The target is a maximum zone-centre phonon frequency without LO shift of 468.19 cm⁻¹ for MoS2 (P6_3/mmc), within 0.90 cm⁻¹. To find the biaxial strain in the (0001) plane that gives it, runs with SevenNet-l3i5+D3(BJ) in SevenNet 0.13.0 were made. Runs are restricted to -2, -1, 0, +1 and +2 %, and no intermediate settings can be computed.

The search begins at 0 %, which gives 474.41 cm⁻¹. Too high so far. A single run cannot show the direction, so the next run is at +2 %, which gives 461.28 cm⁻¹. According to a straight line through the last two runs, about +0.9 % should meet the target. The run at +1 %, the closest setting, gives 468.63 cm⁻¹. With this, the search is complete after three runs.